I looked for the biaxial strain in the (001) plane at which HfTi8 (Amm2) has a mean nearest-neighbour distance of 2.723 Å, allowing 0.001 Å either way, using PET-MAD-S 1.6 in UPET. Please keep in mind that the runs are restricted to -1, 0, +1 and +2 %.

The calculation at 0 %, the first of the series, gave 2.718 Å. It is known that stretching a crystal usually moves its atoms apart. As the value was too low, the next run used +1 %, and the result was 2.723 Å. As this is within the tolerance, no further runs were needed. The search took two runs in total.